**Finding the biaxial strain in the (001) plane that gives NaInO (P4/mmm) a target volume per atom**

Using PBEsol in VASP 6.6.1, I searched for the biaxial strain in the (001) plane that gives NaInO (P4/mmm) a volume per atom of 16.74 Å³, within 0.02 Å³. The available settings are -0.5, 0, +0.5 and +1 %, and I have no runs between them.

The run at 0 % comes first and gives 16.61 Å³.

The value so far is too low. Since stretching a crystal usually gives it more volume, I moved to +0.5 %, which gave 16.75 Å³.

It meets the target of 16.74 Å³ within the tolerance, so I made no further runs.